# The substitution energy of indium-doped crystals: a targeted search

Aim of this experiment: find, among 13 indium-doped crystals, one with a substitution energy of 1.094 eV (tolerance 0.100 eV). Method: MACE-MPA-0 in MACE 0.3.16, one candidate after the other.

We begin from values obtained in earlier calculations. The change in volume per atom of each candidate is shown below.

```
candidate   crystal structure                                                             defect  change in volume (%)
Si3N4                  P6_3/m                                         In-doped, cell of 28 atoms                 4.654
Mg2ZnCdO4                Amm2                                         In-doped, cell of 32 atoms                 2.480
Si3Ge11                   R3m                                         In-doped, cell of 42 atoms                 1.532
ZrHfSi2                P2_1/m                                         In-doped, cell of 32 atoms                 1.911
Si11Ge                   P3m1                                         In-doped, cell of 48 atoms                 1.036
LiMg2Pt                  R-3m  In-doped, +2% biaxial strain in the (111) plane, cell of 32 atoms                 0.563
La3Co4Sn13              Pm-3n                                         In-doped, cell of 40 atoms                −0.155
FeGe                    P2_13                                         In-doped, cell of 32 atoms                 2.309
ZnCdSeS                  P3m1                                         In-doped, cell of 32 atoms                −0.468
GaN               zinc blende                                         In-doped, cell of 32 atoms                 1.919
Al2CdS4                spinel                                         In-doped, cell of 28 atoms                 0.066
TaSiC2                 P6_3mc                                         In-doped, cell of 32 atoms                 1.359
AlCuSi2N4                 I-4                                         In-doped, cell of 32 atoms                 2.752
```

To guide the choice, we rely on a trend seen in earlier results for indium-doped crystals: where the change in volume per atom is larger, the substitution energy is mostly higher as well.

We start with In-doped AlCuSi2N4 and obtain a substitution energy of 3.101 eV.

We are above the target and go to a smaller change in volume per atom: the calculation for In-doped Si11Ge, with a change in volume per atom of 1.036 %, yields 1.162 eV.

In-doped Si11Ge meets the target of 1.094 eV with 1.162 eV. The search took two runs.